Data for crystals that contain zinc: locating a given maximum zone-centre phonon frequency without LO shift

A maximum zone-centre phonon frequency without LO shift of 614.6 cm⁻¹, to within 20.0 cm⁻¹, is sought among 12 crystals that contain zinc. Each candidate in turn is calculated with PBEsol in the unnamed plane-wave code. Previous calculations give the bulk modulus for each of the candidates. These values are set out in the table that follows.

| candidate | structure | bulk modulus (GPa) |
|---|---|---|
| ScZnCu | Cmcm | 101.97 |
| ZnNiPb2 | P-3m1 | 69.03 |
| ZnCuS2 | P3m1 | 85.55 |
| ZnCdHg4Te6 | Cm | 42.97 |
| Mg3ZnSn2O8 | R-3m | 154.00 |
| Sc2ZnO4 | spinel | 161.92 |
| Y2ZnPt | P4/mmm | 86.91 |
| ZnCd3Te4 | P3m1 | 42.54 |
| ThZn2 | P6/mmm | 85.42 |
| MnZnGe | P4/nmm | 120.84 |
| Ca3ZnO4 | P4/mmm | 121.29 |
| ZnTlAsSe | R3m | 52.12 |

In earlier results for crystals that contain zinc, a higher maximum zone-centre phonon frequency without LO shift was mostly found where the bulk modulus was higher. This relation, limited to crystals that contain zinc, is used to select candidates.

The first candidate is ThZn2, with a maximum zone-centre phonon frequency without LO shift of 195.1 cm⁻¹.

This is too low, so the next candidate has a higher bulk modulus: Sc2ZnO4, with 161.92 GPa. It gives 619.9 cm⁻¹.

This is the crystal sought, as its value is close enough to 614.6 cm⁻¹.